At which biaxial strain in the (001) plane does the density of Mg2Zn3O5 (Imm2) reach 4.60 g/cm³, within 0.01 g/cm³? r2SCAN calculations in VASP 6.6.1 answer this. Calculations are available only at -4.5, -3, -1.5 and 0 %.

The first run, at 0 %, gives 4.56 g/cm³. The last result is too low. As stretching a crystal usually lowers its density, the next candidate is −3 %, whose run gives 4.64 g/cm³. A linear estimate through the last two points gives about −1.5 %, so the next run is at −1.5 %. It yields 4.60 g/cm³. With this run the target of 4.60 g/cm³ is reached within the tolerance, after three runs in all.